# GaCuSe2 (I-42d): mean nearest-neighbour distance controlled by biaxial strain in the (001) plane

We look for the biaxial strain in the (001) plane that brings the mean nearest-neighbour distance of GaCuSe2 (I-42d) to 2.408 Å, within 0.001 Å, using PBEsol calculations in VASP. Only the settings -1.6, -0.8, 0, +0.8 and +1.6 % are available for runs.

A first run at 0 % yields 2.397 Å. So far the value is too low, and stretching a crystal usually moves its atoms apart. Hence the next run uses +0.8 %. Result: 2.403 Å. Drawing a straight line through the last two results puts the target near +1.47 %. The run at +1.6 %, the nearest setting, gives 2.409 Å. This lies within the tolerance of the target, so no further run is needed. Total: three runs.